Using PBEsol in VASP, we look for the biaxial strain in the (110) plane that brings the in-plane stress of Ba2TiSnO6 (P4/mmm) to -4.6 GPa, within 1.0 GPa. We can run calculations at -3, -1.5, +1.5 and +3 % and at no other settings.

Starting at +1.5 %, the result is 4.5 GPa.

So far the result is too high, and we know that more stretching needs more tensile stress. That points to -3 % as the next setting. It gives -11.5 GPa.

From a straight line through the last two runs, the target should lie near -1.1 %. A run at -1.5 %, the nearest setting on offer, gives -5.3 GPa.

That is close enough to the target of -4.6 GPa, and the search stops after three runs.